## Crystals that contain niobium selected by their formation energy

The aim is to find, among 16 crystals that contain niobium, a crystal with a formation energy of −2.61 eV/atom, allowing 0.10 eV/atom. Calculations with r2SCAN in VASP are done for one candidate after another.

As a starting point, the following table gives the mean nearest-neighbour distance of each candidate, taken from earlier calculations.

\begin{tabular}{lr}
\hline
candidate & mean nearest-neighbour distance (Å) \\
\hline
ZrNb3C4 (Pmmm) & 2.2486 \\
Nb2MoCN2 (P-6m2) & 2.1954 \\
TaNb4W2Mo3 (Amm2) & 2.7450 \\
Nb2Cr2CN (P4mm) & 2.0697 \\
HfTi3Nb2N6 (P4/mmm) & 2.1236 \\
NbInO4 (P2/c) & 1.9555 \\
La3Y3Nb2O14 (Pm) & 2.1058 \\
NbCo2Pt (Heusler) & 2.6240 \\
Ba3SrTaNbO9 (P3m1) & 2.1751 \\
NbCu3S4 (I-42m) & 2.2922 \\
TaNb3Mo2C3 (P3m1) & 2.1603 \\
TiNbAl2Co2Pt2 (Pmmm) & 2.6258 \\
Nb3W2 (Fmmm) & 2.7579 \\
NbSi2 (I4/mmm) & 2.6850 \\
Zr3Nb5Si8 (Pm) & 2.5345 \\
NbAlSiC (R3m) & 2.2474 \\
\hline
\end{tabular}

For crystals that contain niobium, earlier results indicate that the formation energy is mostly higher where the mean nearest-neighbour distance is larger. This relation helps in choosing which candidate to try.

Starting with TaNb3Mo2C3, we obtain a formation energy of −0.49 eV/atom.

This is too high, so a crystal with a smaller mean nearest-neighbour distance is chosen next: NbInO4, with a mean nearest-neighbour distance of 1.9555 Å. It gives −2.56 eV/atom.

That crystal meets the target within the tolerance, so the search concludes here, having taken two runs.